Searching crystals that contain arsenic for a given effective electron mass

Among 12 crystals that contain arsenic, we seek an effective electron mass of 2.91 mₑ, within 0.06 mₑ. Each trial is one PBEsol+D3(BJ) calculation in GPAW 26.7.0. Before these calculations, the crystal structures were relaxed with PBE.

From earlier calculations, the candidates have the following values of band gap.

| candidate | band gap (eV) |
|---|---|
| Au2AsPO8 (C2) | 1.644 |
| Al2Ga2InAs4P (Cm) | 0.651 |
| Al2GaIn2As4P (Cm) | 0.467 |
| Al2SbAs (R3m) | 0.324 |
| AlGaSbAs (I2_12_12_1) | 0.540 |
| Al3SbAs2 (Cm) | 0.584 |
| Ga2AsP (Cm) | 0.803 |
| MgSiAs2 (Pna2_1) | 1.341 |
| SrMg2As2 (P-3m1) | 1.291 |
| Au2BiAsO8 (C2) | 1.128 |
| Al2Ga3As4P (Cm) | 0.977 |
| Al2In2SbAs2P (C2) | 0.481 |

Guide: in earlier results for crystals that contain arsenic, the effective electron mass is mostly larger where the band gap is larger. Calculating Al2In2SbAs2P first yields an effective electron mass of 0.05 mₑ. To bring the value up, we choose a larger band gap. MgSiAs2 has 1.341 eV and gives 0.37 mₑ. This is too low, so a crystal with a larger band gap comes next: Au2AsPO8, with a band gap of 1.644 eV. It gives 2.95 mₑ. Its value matches 2.91 mₑ within the tolerance, so this is the crystal looked for.